Which strain along [1-100] under uniaxial stress gives BiSbTeSe2 (R3m) a volume per atom of 28.61 Å³, within 0.02 Å³? To find out, we ran PBE+D3(BJ) calculations in VASP 6.6.1 at several settings. The calculations are restricted to the following settings: -2, -1, 0, +1 and +2 %.

We begin at +2 %, which yields 29.00 Å³.

Because stretching a crystal usually gives it more volume, a result that is too high tells us which side of the range to try next. We therefore choose 0 % and obtain 28.81 Å³.

From a straight line through the latest two values, the target falls at roughly −2.1 %. Running the nearest setting, −2 %, gives 28.61 Å³.

This is within the tolerance, and the search ends with three runs in total.